Which of these 12 crystals that contain arsenic has a minimum direct gap of 0.84 eV, within 0.06 eV? The minimum direct gap is calculated with optB88-vdW in VASP, one candidate at a time. For the structures, we relied on a prior relaxation with PBEsol. The table below gives the known mean atomic mass of each candidate.

| candidate | mean atomic mass (u) |
|---|---|
| Al2In3SbAs4 (Cm) | 82.0 |
| GaAlAs2 (R3m) | 61.6 |
| Al2AsP (P3m1) | 40.0 |
| Li3AsO4 (Pmn2_1) | 20.0 |
| Li7VAs4 (C2/c) | 33.3 |
| AlGa2As3 (Imm2) | 65.2 |
| Al5InAs6 (Pmm2) | 58.3 |
| AlInAsP (Pmn2_1) | 61.9 |
| Al2Ga4AsP5 (Pmm2) | 46.9 |
| TaNbAs2O8 (Pm) | 46.0 |
| Ga5As3P2 (R3m) | 63.5 |
| AlGa3As2P2 (P3m1) | 56.0 |

In earlier results for crystals that contain arsenic, the ones with a higher mean atomic mass have mostly had a smaller minimum direct gap. We use this to pick the next candidate.

A first calculation for TaNbAs2O8 gives a minimum direct gap of 2.07 eV.

The result is above the target, so the next candidate should have a higher mean atomic mass. Ga5As3P2, with 63.5 u, comes out at 0.74 eV.

A linear estimate from the last two results points to a mean atomic mass of about 62.2 u. The closest remaining candidate is AlInAsP, at 61.9 u, and it gives 0.86 eV.

That fits, so the search stops with this crystal.